## Band gap across crystals of space group Cm and the search for a target value

Which of these 11 crystals of space group Cm has a band gap of 2.3 eV, within 0.1 eV? To find out, I calculate the band gap for one candidate at a time with PBEsol in VASP. From earlier calculations, the formation energy of each candidate is already known. Here they are:

\begin{tabular}{lr}
\hline
candidate & formation energy (eV/atom) \\
\hline
Mg5SeS4 & -1.370 \\
Zr2NbCN2 & -1.068 \\
Mn2PCl & -0.138 \\
Ni7PdSi8 & -0.581 \\
Si4GeSn2PbO16 & -2.047 \\
Zn6TeSe3S2 & -0.650 \\
Ge3C & 0.513 \\
ZrGe3O8 & -2.107 \\
Cs3Rb5O4 & -1.020 \\
MnFeP2 & -0.745 \\
LaSc3Bi2O9 & -2.711 \\
\hline
\end{tabular}

Earlier results for crystals of space group Cm show that those with a higher formation energy mostly have a smaller band gap, so I used that to guide the choice. First came MnFeP2. Its band gap came out at 0.0 eV. That is too low, so the next candidate has a lower formation energy: LaSc3Bi2O9, with −2.711 eV/atom. It gave 2.3 eV. That matches the target of 2.3 eV within the tolerance, so this is the crystal I was looking for. It took two runs to find it.